**A screen of crystals of three elements by volume per atom**

The candidates are 10 crystals of three elements, and the target is a volume per atom of 9.93 Å³, within 0.70 Å³. Calculations with r2SCAN in GPAW treat them one at a time.

The search can draw on the mean atomic mass, which is known for every candidate:

```
candidate     structure  mean atomic mass (u)
LaIrGe3            I4mm                 109.8
Ga2BiAs           P-4m2                 105.8
Ag3SBr             Fmm2                  87.1
HfNb5N6             R32                  60.6
TiCuMo     half-Heusler                  69.1
Ti2Cr2C3           C2/m                  33.7
Ta3Nb2C5           C2/m                  78.9
TiCoSi     half-Heusler                  45.0
Na2IBr           P4/mmm                  63.2
Zr2InSi        P6_3/mmc                  81.3
```

Earlier results show a trend among crystals of three elements: the mean atomic mass and the volume per atom mostly rise together, so a higher mean atomic mass points to a larger volume per atom. The candidates are chosen accordingly.

The search opens with TiCoSi, at 14.20 Å³.

Since the result exceeds the target, the next choice is Ti2Cr2C3, whose mean atomic mass of 33.7 u is lower. It yields 10.42 Å³.

This is the crystal sought, and the search ends.